The aim is to find, among 9 crystals with the rock-salt structure, one with an elastic constant C12 of 28.72 GPa, to within 5.00 GPa. Candidates are calculated one after another with SevenNet-0, using SevenNet. From previous calculations, the mean nearest-neighbour distances of the candidates are:

```
candidate  mean nearest-neighbour distance (Å)
RbCl                                      3.36
RbF                                       2.86
CoS                                       2.34
TiN                                       2.13
VN                                        2.06
LaS                                       2.94
CdO                                       2.39
PbTe                                      3.28
BaS                                       3.23
```

For crystals with the rock-salt structure, earlier results suggest that mean nearest-neighbour distance and elastic constant C12 move in opposite directions: a larger mean nearest-neighbour distance usually means a lower elastic constant C12. This is how the candidates are chosen.

Candidate 1 is CdO. The calculation gives 106.33 GPa. Too high, so a larger mean nearest-neighbour distance is wanted next. LaS, with 2.94 Å, gives 41.53 GPa. The result is too high. We move to a crystal with a larger mean nearest-neighbour distance, BaS (3.23 Å), which gives 16.99 GPa. After three runs, the search ends without a match. The results so far, together with the rule that guided the search, place the wanted mean nearest-neighbour distance between 2.94 Å and 3.23 Å, but none of the untried candidates falls in that range. The closest result was that of BaS, at 16.99 GPa.